Our aim is to find the thickness of a film with (010) faces at which Ir5Ru (C2/m) has a mean nearest-neighbour distance of 2.5656 Å, within 0.0050 Å. To this end we carry out a series of PET-OMat-S calculations in UPET. In answering this, we are restricted to the settings at which a run can be made, namely 4, 8.1, 12.1 and 16.2 Å.

At 8.1 Å, the first calculation gives a value of 2.6179 Å. This is too high, and a single run does not tell us which way to move, so we make a second run at 12.1 Å. It gives 2.6473 Å.

That step moved away from the target, so the next run is at 4 Å, on the other side, and it yields 2.5657 Å. That falls within the tolerance, so no further runs are needed, and the search is complete after three runs.

The following table brings together the runs from the preceding discussion, arranged in the order in which they were done.

```
thickness (Å)  mean nearest-neighbour distance (Å)
8.1                                         2.6179
12.1                                        2.6473
4                                           2.5657
```